### Finding the thickness of a film with (311) faces that gives Cu (fcc) a chosen mean nearest-neighbour distance

Our task is to find the thickness of a film with (311) faces for which the mean nearest-neighbour distance of Cu (fcc) comes to 2.443 Å, allowing a deviation of 0.003 Å. The calculations are done with LDA in Quantum ESPRESSO. Keep in mind that the search is limited to the settings 4.3, 8.5, 12.8 and 17 Å, because runs can only be carried out at these.

We begin at 17 Å and obtain 2.454 Å. With the starting setting at one extreme and its result too high, the remaining options all lay in one direction. Following that direction, 8.5 Å was run next and gave 2.428 Å. The results at 8.5 Å and 17 Å bracket the target. A run at 12.8 Å, between the two, gives 2.445 Å. The value is within the tolerance, which completes the search after three runs.